Screening sheets that contain germanium for a specified effective hole mass

Out of 15 sheets that contain germanium, the search looks for one with an effective hole mass of 0.254 mₑ ± 0.050 mₑ. Each candidate is calculated in turn with rev-vdW-DF2 in VASP. For reference, the minimum direct gaps of the candidates, taken from earlier calculations, are as follows.

| candidate | form | minimum direct gap (eV) |
|---|---|---|
| GeSnBi4Te8 | 2 layers | 0.6 |
| Ge2Sn2Se3S | 2 layers | 0.9 |
| Ge2TeSe | 3 layers | 0.5 |
| GeO | 3 layers | 1.4 |
| Ge2Sn2TeSe3 | single layer | 0.7 |
| Ge2PBr | 2 layers | 1.2 |
| Ge2Sn2TeS3 | single layer | 0.9 |
| GeAs | 2 layers | 0.9 |
| GeH | 2 layers | 0.9 |
| GeSnSb4Te8 | 2 layers | 0.4 |
| GeSnS3 | 2 layers | 1.5 |
| TiGeO3 | single layer | 2.1 |
| GeTe | single layer | 0.9 |
| GeI2 | 4 layers | 2.0 |
| GeSiO3 | 2 layers | 3.8 |

For sheets that contain germanium, earlier results indicate that minimum direct gap and effective hole mass mostly rise together. Candidates with a larger minimum direct gap are therefore expected to have a larger effective hole mass.

Calculated first, GeSnS3 has an effective hole mass of 0.677 mₑ. The value is above the target. Next comes a crystal with a smaller minimum direct gap: Ge2Sn2Se3S, at 0.9 eV. Its result is 0.281 mₑ. This value lies within the tolerance, which identifies the crystal sought. The search stops after two runs.